Among 13 crystals of space group Pmn2_1 that contain germanium, one is sought whose longitudinal speed of sound lies within 0.070 km/s of 4.886 km/s. Each candidate is calculated in turn with PET-OMAD-S in UPET 0.3.1.

The candidates with their known mean atomic mass are as follows.

```
candidate,mean atomic mass (u)
Ge7C,65.1
SiGe7,67.1
ZrPtGe2,107.9
InPd2Ge,100.1
Pd2SiGe,78.4
Si2Ge3Pb,80.2
MgCdGe2O6,37.8
GePb2C,124.8
TiPtSiGe,85.9
Si2Ge3Sn,65.5
Pt2SiGe,122.7
Ge3C,57.5
Ge7Sn,78.4
```

The choice is guided by earlier results for crystals of space group Pmn2_1 that contain germanium: in most of them, a higher mean atomic mass is accompanied by a lower longitudinal speed of sound.

The calculation of Ge3C, as first candidate, yields 5.608 km/s.

This is too high, so a crystal with a higher mean atomic mass is taken next: Pd2SiGe, with 78.4 u. It gives 5.048 km/s.

The last two results, taken on a straight line, point to a mean atomic mass of about 84.4 u. The next candidate is therefore TiPtSiGe (85.9 u), giving 4.864 km/s.

That identifies the crystal in question, and the search stops here.